### Adjusting strain along [1-100] under uniaxial stress to reach a target density in ZnSnO3 (R3c)

Target for this series: a density of 6.895 g/cm³ for ZnSnO3 (R3c), within 0.007 g/cm³, by adjusting the strain along [1-100] under uniaxial stress. Calculations are done with rigid-ion Morse in LAMMPS 22 Jul 2025. No settings other than 0, +1.5, +3 and +4.5 % could be computed in this series.

The series began at 0 %, with a result of 6.989 g/cm³.

Since the value so far is too high and stretching a crystal usually lowers its density, the search continued with +1.5 %. This run gave 6.941 g/cm³.

A straight line through the last two runs reaches the target at about +2.9 %. The nearest available setting, +3 %, gave 6.894 g/cm³.

This result falls within the accepted tolerance around the target of 6.895 g/cm³. No further setting was tested.